I want the pressure at which AlP (zinc blende) has a lattice parameter a of 5.375 Å, to within 0.007 Å. The runs are PBEsol+D3 calculations in GPAW 26.7.0. My calculations are restricted to 0, 2, 4, 6 and 8 GPa, so the answer has to come from those runs.

First run at 0 GPa: 5.451 Å. The last result is too high, and pressure usually shortens the lattice parameters. I therefore chose 2 GPa as the next setting. Result: 5.412 Å.

The linear estimate from the last two runs is about 3.9 GPa. Nearest setting available: 4 GPa. Result: 5.377 Å. The run at 4 GPa gives 5.377 Å, which meets the target. I stop here after three runs.